At which strain along [0001] under uniaxial stress does the maximum zone-centre phonon frequency without LO shift of AlInO3 (R3m) come to 639.4 cm⁻¹, within 1.0 cm⁻¹? We answered this with PBE calculations in VASP 6.6.1. Only -0.8, 0, +0.8 and +1.6 % are available as settings for the runs.

At 0 %, the result is 630.0 cm⁻¹. The value falls short of the target. A second run at -0.8 % gives 638.9 cm⁻¹. The result is close enough to 639.4 cm⁻¹, so no further runs were needed.